The task is to identify which of 12 crystals that contain silicon has a minimum direct gap of 5.0 eV, within 0.1 eV. The minimum direct gap is calculated for one candidate at a time with PBE in GPAW 26.7.0. Values of the mean nearest-neighbour distance from earlier calculations are available for all candidates and are tabulated below.

| candidate | mean nearest-neighbour distance (Å) |
|---|---|
| Si2Ge (Imm2) | 2.39 |
| SiS2 (I-42d) | 2.16 |
| HfSi3O8 (P3) | 1.66 |
| TiSi2N4 (I-42d) | 1.79 |
| ZrSi3O8 (Cmmm) | 1.83 |
| SiGe (P2_1/m) | 2.40 |
| Si2PbC3 (Imm2) | 1.95 |
| SiC3 (P3m1) | 1.66 |
| Zr2SiPbO8 (I-4) | 1.91 |
| Si7Ge (P-4m2) | 2.38 |
| Hf5SiN8 (R-3m) | 2.05 |
| TiSiO4 (P-3m1) | 1.70 |

The selection relies on a trend seen in earlier results for crystals that contain silicon: those with a larger mean nearest-neighbour distance mostly have a smaller minimum direct gap. Starting with SiGe, the calculation yields a minimum direct gap of 0.7 eV. To raise the result, the next crystal has a smaller mean nearest-neighbour distance: HfSi3O8, at 1.66 Å. Its calculation gives 5.0 eV. This crystal meets the target of 5.0 eV within the tolerance and is the one sought.